## The share of C replaced by Ge at which SiC (wurtzite) reaches a target transverse speed of sound

The aim was to find the share of C replaced by Ge that brings the transverse speed of sound of SiC (wurtzite) to 4.548 km/s, within 0.080 km/s. The calculations used r2SCAN in VASP. The calculations are limited to 0, 33.3, 66.7, 83.3 and 100 %.

We started at 0 % and obtained 7.924 km/s. The search began at an extreme setting. That run gave a value above the target. All remaining candidates therefore lie on one side. The next run, at 33.3 %, gives 5.849 km/s. Drawing a straight line through the last two results gives about 54 % for the target. The closest setting available, 66.7 %, gave 4.716 km/s. The direction was right, but the step too small. We therefore continued to 83.3 % and obtained 4.316 km/s. No available setting meets the tolerance. The results for 66.7 % and 83.3 %, two adjacent settings, lie on either side of 4.548 km/s. The better of these is 66.7 %, giving 4.716 km/s. Interpolating linearly between them, the target would be reached at about 74 %.